The search concerns 10 crystals of three elements. The aim is to find one with a density of 11.200 g/cm³ ± 0.200 g/cm³, calculating the candidates one at a time with TPSS in VASP 6.6.1. For all candidates, the mean atomic mass is known in advance. The values are as follows.

```json
[
  {"candidate": "CoPt3Si4 (P2_1/m)", "mean atomic mass (u)": 94.6},
  {"candidate": "In2AsP (P-4m2)", "mean atomic mass (u)": 83.9},
  {"candidate": "SiGeO4 (Imm2)", "mean atomic mass (u)": 27.5},
  {"candidate": "Mg4Te3Se (P-4m2)", "mean atomic mass (u)": 69.9},
  {"candidate": "ZrMoN2 (P-3m1)", "mean atomic mass (u)": 53.8},
  {"candidate": "Mg2SiO4 (spinel)", "mean atomic mass (u)": 20.1},
  {"candidate": "Al4As3P (Pm)", "mean atomic mass (u)": 45.5},
  {"candidate": "AlGa5N6 (R3)", "mean atomic mass (u)": 38.3},
  {"candidate": "Tl3AsS3 (R3m)", "mean atomic mass (u)": 112.0},
  {"candidate": "SrGeO3 (cubic perovskite)", "mean atomic mass (u)": 41.6}
]
```

Earlier results for crystals of three elements show that those with a higher mean atomic mass mostly have a higher density. This guides the choice.

For the first candidate, SrGeO3, the calculated density is 6.072 g/cm³. The value lies below the target. Next comes CoPt3Si4, which has a higher mean atomic mass, namely 94.6 u, and gives 11.124 g/cm³. This crystal fulfils the condition. The search ends after two runs.